**Matching a wanted Debye temperature within a set of crystals of space group P3m1 that contain oxygen**

Which of these 13 crystals of space group P3m1 that contain oxygen has a Debye temperature of 458 K, within 10 K? To find out, we calculate the Debye temperature candidate by candidate, with CHGNet 0.3.0 in the chgnet package.

The following table gives the volume per atom for each candidate, as obtained in earlier calculations.

```
candidate	volume per atom (Å³)
Mg5CoO6	12.305
Cd5CoO6	16.253
MgCuO2	11.866
MgCd2O3	15.520
Cs2KScV2O8	18.029
MgZn2O3	12.370
CsYWMoO8	22.849
MgCoO2	12.265
FeCuSO	15.195
ZrHfGeO6	10.602
MgCo2O3	12.265
MgCdCo4O6	12.992
MgZn4CdO6	13.110
```

To choose among the candidates, we use a trend seen in earlier results for crystals of space group P3m1 that contain oxygen: those with a larger volume per atom mostly show a lower Debye temperature.

We begin with MgZn2O3, which gives 376 K. That lies below the target, so we look for a smaller volume per atom. The choice is ZrHfGeO6, whose volume per atom is 10.602 Å³, and the result is 452 K. That matches the target of 458 K, so this is the crystal we wanted, and the search is complete after two runs.